**Dependence of the minimum direct gap of CaSb2O6 (P-31m) on strain along [1-100] under uniaxial stress**

The aim is to find the strain along [1-100] under uniaxial stress at which the minimum direct gap of CaSb2O6 (P-31m) reaches 4.85 eV, within 0.01 eV. This is determined by calculations with HSE06@PBE in GPAW. The geometries were taken from an earlier relaxation with PBEsol. Calculations are available only at 0, +0.75, +1.5 and +2.25 %.

At 0 %, the first calculation yielded 4.91 eV. A value that was too high was obtained with the first run, which used an extreme setting. Settings on one side only are left to be tried. +1.5 % was run next and yielded 4.79 eV.

From a straight line through the last two points, the target is expected at approximately +0.75 %, so the nearest available setting, +0.75 %, was used next, giving 4.85 eV. With this result inside the tolerance, the search was concluded after three runs.